So we have 12 crystals that contain lead to pick from. Target band gap: 4.06 eV, tolerance 0.20 eV. Calculations are G0W0@PBE in VASP, one crystal at a time. We didn't relax the structures in this step. They'd been relaxed with r2SCAN before.

The table lists the mean atomic mass for each candidate. We have those numbers already.

```
candidate,mean atomic mass (u)
SnPbO3 (Amm2),75
PbClF (P4/nmm),87
CaTiPb2O6 (P4mm),60
PbTiO3 (cubic perovskite),61
LaAlPbO4 (I4mm),62
SnPbSeS (R3m),109
HgPbSe2 (P3m1),141
ScNbPb2O6 (P4/mmm),65
SnPbB2O6 (R-3),44
Rb2PbCl6 (Fm-3m),66
Ca2ZrPbO6 (Fm-3m),47
Mg5PbSe3S3 (Cm),55
```

In crystals that contain lead, earlier results link the two the other way round. A higher mean atomic mass mostly means a smaller band gap. We let that steer the choice.

For Rb2PbCl6, the band gap is 2.87 eV. That's our starting point.

The value is too low, so we move to a lower mean atomic mass. We take SnPbB2O6 (44 u) and get 5.34 eV.

The straight line through the last two results hits the target near 55 u in mean atomic mass. Of the crystals left, Mg5PbSe3S3 is nearest, with 55 u. It comes out at 3.24 eV.

From the last two points, a straight line gives a mean atomic mass of roughly 51 u. Ca2ZrPbO6 is closest among the rest, at 47 u. We get 4.00 eV.

So this is the crystal we were looking for.